**Setting the band gap of PbO (P4/nmm) by variation of pressure**

The aim was to find the pressure at which the band gap of PbO (P4/nmm) reached 0.82 eV, within 0.02 eV. This was determined by calculations with PBE+D3(BJ) in the unnamed code. No settings other than 0, 0.3, 1.5, 3, 5, 7.5 and 10 GPa could be used for the runs.

At 0 GPa, the initial calculation yielded 1.27 eV. Because the opening run sat at an extreme of the range and its result exceeded the target, the search continued from the one side left open. Setting 0.3 GPa was tried next and yielded 1.22 eV. Drawing a straight line through the two most recent results gave an estimate of about 2.70 GPa. At 3 GPa, the nearest setting available, the value was 0.96 eV.

From a linear estimate based on the last two runs, the target was expected at about 4.45 GPa. The next run, at 5 GPa, gave 0.87 eV. Since the last step had not gone far enough, the next run was made beyond it, at 7.5 GPa, yielding 0.83 eV. As this was within the tolerance, the search stopped at that point.